Calculations with PBE+D3(BJ) in VASP are used to find the pressure at which the lattice thermal conductivity at 300 K of ZrNCl (R-3m) comes to 14.16 W/(m K), within 0.10 W/(m K). The choice of setting is confined to 0, 1.5, 3, 4.5 and 6 GPa, as runs cannot be performed anywhere else.

A first run was made at 0 GPa, giving 12.45 W/(m K). The first run used an extreme setting and gave too low a value. The search can therefore proceed in one direction only, and 1.5 GPa is selected next. The result is 13.47 W/(m K). Drawing a straight line through the last two results gives about 2.5 GPa for the target. At 3 GPa, the nearest setting available, 14.18 W/(m K) was found. The tolerance is met, so the search is ended here.